## Finding the crystal among crystals that contain zinc with the wanted band gap

We have 10 crystals that contain zinc and want one whose band gap is 1.316 eV, give or take 0.080 eV. The band gap is calculated with rev-vdW-DF2 in VASP, one candidate at a time. The crystal structures were relaxed beforehand with r2SCAN. The mean atomic mass is already known for every candidate and is listed below.

```
candidate         mean atomic mass (u)
ZnPbS2 (P3m1)                    84.17
ZnCu2SnSe3S (Cm)                 72.52
ZnPbSeS (P4/mmm)                 95.90
Zn5HgTe5S (P3m1)                 99.80
Zn2SeS (P3m1)                    60.45
ZnS (P6_3mc)                     48.72
ZnHg4Te4Se (I-4)                145.71
ZnSn2O3 (C2/m)                   58.47
ZnAu2O4 (I4_1/a)                 74.76
ZnGe2O3 (C2/m)                   43.11
```

Previous calculations on crystals that contain zinc show a pattern: where the mean atomic mass is higher, the band gap is mostly smaller. This steers our choice. Our first calculation, for Zn5HgTe5S, gives 0.000 eV. Since we fell short, the next candidate is ZnSn2O3, whose mean atomic mass is lower at 58.47 u. It comes out at 1.341 eV. The target of 1.316 eV is met by ZnSn2O3, at 1.341 eV, and we stop there after two runs.